At which biaxial strain in the (0001) plane does PdTe2 (CdI2 type) have a strain normal to the plane of 2.111 %, within 0.200 %? This is determined with PBE calculations in GPAW 26.7.0. Only the following settings are available for runs: -2, -1, +1 and +2 %.

Starting at -1 % gives 1.115 %.
The current value is too low, and a crystal that is stretched in a plane usually gets thinner across it. The search therefore moves to -2 %. The result there is 2.230 %.
The target is met within the tolerance, which ends the search.
The interpolated setting for exactly 2.111 % is about -1.89 %.